## Finding the share of Os replaced by Ru at which TiOs (CsCl type) reaches a target density

The question is at which share of Os replaced by Ru the density of TiOs (CsCl type) reaches 10.32 g/cm³, within 0.20 g/cm³. This can be answered with calculations using TPSS in VASP. Of all the settings one might want, only 0, 33.3, 66.7 and 100 % can actually be computed.

The first run, at 33.3 %, gives 11.91 g/cm³.

This is too high. One run does not show which direction to move in, so the second run is at 66.7 %, giving 10.25 g/cm³.

That is within tolerance of the target, so the search stops here.